The strain along [0001] under uniaxial stress needed for a given uniaxial stress of GaInN2 (R3m)

The question here is at which strain along [0001] under uniaxial stress the uniaxial stress of GaInN2 (R3m) reaches −1.824 GPa, within 0.300 GPa. Calculations with PET-OMat-S in UPET 0.3.1 answer it. One thing to be aware of is that the setting cannot be varied freely. Runs are possible at -1, -0.5, +0.5 and +1 % and at no other values.

At +1 %, the starting point, the result is 2.581 GPa. The current result is too high, and more stretching needs more tensile stress. Putting those two together, the next setting to try was +0.5 %. It gave 1.264 GPa. A straight line through the last two runs reaches the target at about −0.67 %. The nearest setting available is −0.5 %, which gives −1.366 GPa. The direction was right and the step too small, so the next run goes further, to −1 %, with the result −2.671 GPa. No setting hits the target. The results for −1 % and −0.5 %, which are neighbours in the range, bracket −1.824 GPa, but neither is within the tolerance. The closer of the two is −0.5 %, at −1.366 GPa. A straight line between them reaches −1.824 GPa at about −0.68 %.